Which of 12 crystals that contain cadmium has a mean nearest-neighbour distance of 2.44 Å, within 0.02 Å? I calculate the mean nearest-neighbour distance candidate by candidate with LDA in GPAW 26.7.0.

For every candidate I already have the mean atomic mass:

```
candidate    structure  mean atomic mass (u)
MgCd2AsP          P3m1                  71.0
InCdAsTe           R3m                 107.4
ScAlCdAu         F-43m                  95.3
CdSe         rock salt                  95.7
CdAu3       Cu3Au type                 175.8
ScAlCdPt         F-43m                  94.9
MgZnCd2Te4        P3m1                 103.1
Mg2CdS3          I-4m2                  42.9
Cd2PI             P3m1                  95.7
CdPbTe2           P3m1                 143.7
SrCdCuO3          Imm2                  51.9
CdHgS2            P3m1                  94.3
```

Guide for the search: among crystals that contain cadmium, earlier results show that a higher mean atomic mass mostly comes with a larger mean nearest-neighbour distance.

For the first candidate, InCdAsTe, the result is 2.63 Å.

Since the result exceeds the target, I choose MgCd2AsP, with a lower mean atomic mass of 71.0 u. It yields 2.66 Å.

The result for MgCd2AsP moved away from the target, against the rule of thumb. The mean atomic mass is clearly not all that counts. I continue the search. With the result above the target, I go to a lower mean atomic mass and calculate Mg2CdS3 (42.9 u). It gives 2.43 Å.

With this crystal the target is met, and I end the search after three runs.